### Screening crystals that contain aluminium for a chosen value of the Young's modulus

This section seeks, among 13 crystals that contain aluminium, one whose Young's modulus is 116.8 GPa within 8.0 GPa. Each candidate is calculated in turn with SevenNet-0 in SevenNet. From earlier calculations, the volume per atom is available for every candidate. These values appear in the table that follows.

```json
[
  {"candidate": "CsLaAl2Ge2", "structure": "Pmm2", "volume per atom (Å³)": 27.28},
  {"candidate": "Al4GaInN6", "structure": "P3m1", "volume per atom (Å³)": 11.69},
  {"candidate": "Al3CoRu2", "structure": "Cmmm", "volume per atom (Å³)": 13.08},
  {"candidate": "AlPtMo6", "structure": "Pm-3", "volume per atom (Å³)": 15.63},
  {"candidate": "Sc4AlN5", "structure": "Immm", "volume per atom (Å³)": 10.90},
  {"candidate": "Al3BiO6", "structure": "C2", "volume per atom (Å³)": 14.18},
  {"candidate": "Nb6AlSb", "structure": "F4_132", "volume per atom (Å³)": 18.26},
  {"candidate": "Al2In3As4P", "structure": "R3m", "volume per atom (Å³)": 26.34},
  {"candidate": "ZrAl8Co4", "structure": "I4/mmm", "volume per atom (Å³)": 13.88},
  {"candidate": "TiAl3", "structure": "Cu3Au type", "volume per atom (Å³)": 15.75},
  {"candidate": "AlIn3O6", "structure": "R-3", "volume per atom (Å³)": 12.11},
  {"candidate": "YAlInN3", "structure": "P3m1", "volume per atom (Å³)": 12.12},
  {"candidate": "Al5GaAs3P3", "structure": "P31m", "volume per atom (Å³)": 22.20}
]
```

As earlier results for crystals that contain aluminium show, those with a larger volume per atom tend to have a lower Young's modulus, which serves as a guide in choosing candidates. With Sc4AlN5 as the first candidate, the result is 287.5 GPa. With the value too high, Al5GaAs3P3 follows, having a larger volume per atom of 22.20 Å³. It gives 88.2 GPa. To bring the value up, the next candidate is Nb6AlSb, whose volume per atom is smaller at 18.26 Å³. The result is 167.9 GPa. Taken together, the three runs narrow the expected volume per atom of the wanted crystal to the range between 18.26 Å³ and 22.20 Å³, with 116.8 GPa as the aim. None of the candidates not yet tried lies in that range, so the search stops here. The closest value obtained was 88.2 GPa, for Al5GaAs3P3.